## Finding a suitable heat capacity at 300 K among crystals that contain silver

This example searches 11 crystals that contain silver for a heat capacity at 300 K of 24.0 J/(K·mol of atoms), within 0.1 J/(K·mol of atoms). Using Quantum ESPRESSO with PBEsol, we calculate the candidates one by one.

Earlier calculations already give the volume per atom of each candidate, as listed in the table below.

```
candidate     structure  volume per atom (Å³)
Mg2AgRh         Heusler                15.885
AlAg            WC type                16.206
SrAg             P4/mmm                28.316
AlAg          NiAs type                16.230
SrAgO2           P4/mmm                14.530
Sc4Cu3Ag          Im-3m                17.225
BaAgSF           P4/nmm                20.326
CdAgSb     half-Heusler                23.378
NaAg2       cubic Laves                20.207
InAgO2             R-3m                14.573
Mg4TlAg3          Im-3m                18.884
```

For crystals that contain silver, a larger volume per atom has mostly gone together with a higher heat capacity at 300 K in earlier results. We use this to decide which candidate to try. We begin with InAgO2. Its heat capacity at 300 K comes out as 20.8 J/(K·mol of atoms). As the value falls short of the target, a crystal with a larger volume per atom is chosen next. This is CdAgSb, at 23.378 Å³, and the result is 25.4 J/(K·mol of atoms). A straight line through the last two results puts the target at a volume per atom of about 20.698 Å³. Of the remaining candidates, BaAgSF comes nearest, with 20.326 Å³, and gives 24.5 J/(K·mol of atoms). Joining the last two results with a straight line points to a volume per atom near 18.630 Å³. The closest remaining candidate is Mg4TlAg3, at 18.884 Å³, which yields 25.2 J/(K·mol of atoms). The rule of thumb does not hold for Mg4TlAg3, whose result lies further from the target. Clearly more than the volume per atom counts here, and we continue. To lower the result, the search moves to a smaller volume per atom: Mg2AgRh, with 15.885 Å³, gives 24.0 J/(K·mol of atoms). For Mg2AgRh we obtain 24.0 J/(K·mol of atoms), which meets the target. In total the search needed five runs.